The aim is to find the biaxial strain in the (110) plane for which SrLaGaO4 (I4mm) has a density of 6.579 g/cm³, to within 0.010 g/cm³. Calculations with PBEsol, carried out in Quantum ESPRESSO 7.5, serve this purpose. Only the settings -1.5, -0.75, 0, +0.75 and +1.5 % are accessible to calculation.

A first calculation is carried out at 0 % and returns 6.500 g/cm³.

The result so far is too low. The relation that stretching a crystal usually lowers its density determines the side on which the search continues, and the calculation at −0.75 % yields 6.557 g/cm³.

The last run approached the target but did not reach it. Continuing in the same direction, a calculation at −1.5 % returns 6.612 g/cm³.

Between the neighbouring settings −1.5 % and −0.75 % the computed value passes through the target of 6.579 g/cm³, but neither calculation comes within the tolerance. The best available result is that of −0.75 %, at 6.557 g/cm³, while a linear estimate between the two places the target near −1.05 %.